At which pressure does the volume per atom of SrGeO3 (R32) come to 12.371 Å³, within 0.080 Å³? Calculations with MACE-MPA-0 in MACE are used to answer this. Calculations are available only at the following settings: 0, 5, 10, 15 and 20 GPa.

At 0 GPa, the first run yields 13.273 Å³.

It is known that pressure lowers the volume per atom. As the value was too high, the search moved to 5 GPa, and the result was 12.775 Å³.

A linear estimate based on the last two runs points to about 9.1 GPa, and the nearest available setting, 10 GPa, yields 12.362 Å³.

This lies within the tolerance of the target value, and the search ends here.

Table of all runs, listed in the order in which they were carried out:

<table>
<tr><th>pressure (GPa)</th><th>volume per atom (Å³)</th></tr>
<tr><td>0</td><td>13.273</td></tr>
<tr><td>5</td><td>12.775</td></tr>
<tr><td>10</td><td>12.362</td></tr>
</table>